Calculations with EAM in LAMMPS were run one candidate at a time to find which of 11 crystals that contain nickel had an elastic constant C44 of 35 GPa, within 3 GPa. The volume per atom of each candidate was already known from earlier calculations and is listed below.

| candidate | structure | volume per atom (Å³) |
|---|---|---|
| Ni3Pt | Cu3Au type | 11.45 |
| Fe5Co4Ni | P4/mmm | 11.40 |
| Fe2NiPd | P4/mmm | 12.46 |
| Co2Ni2Pt | R3m | 11.79 |
| Al5Ni | P4/mmm | 15.78 |
| NiCu2Ag | R3m | 13.35 |
| NiPd | WC type | 13.27 |
| CoNiCu2 | R-3m | 11.38 |
| CoNiCu2 | I-4m2 | 11.38 |
| FeNi4Au2 | R-3m | 12.97 |
| FeCoNi2 | F-43m | 11.31 |

Previous results for crystals that contain nickel pointed to a lower elastic constant C44 in those with a larger volume per atom, and this served as the guide for the search.

The first candidate was FeNi4Au2, whose elastic constant C44 came out at 39 GPa. Because the last result was too high, NiPd, with a larger volume per atom of 13.27 Å³, was calculated next and gave 35 GPa. The search ended with NiPd, whose result of 35 GPa met the target. It had taken two runs.